The transverse strain of AlGaIn8As10 (Cm) is to be brought to -0.286 %, with a tolerance of 0.060 %, by varying the strain along [010] under uniaxial stress. All values are obtained from PET-OMAD-S calculations in UPET. The settings at which a calculation may be performed are restricted to -2, -1, +1 and +2 %.

A first run is made at -2 %, and a value of 0.551 % is obtained. It is known that a crystal that is stretched in one direction usually shrinks across it. With the current value too high, the setting is therefore moved to -1 %, and 0.268 % is obtained. A straight-line estimate from the last two runs gives approximately +1.0 %. The nearest possible setting, +1 %, is taken, and a value of -0.295 % results. This value is accepted, as it lies within the tolerance of the target.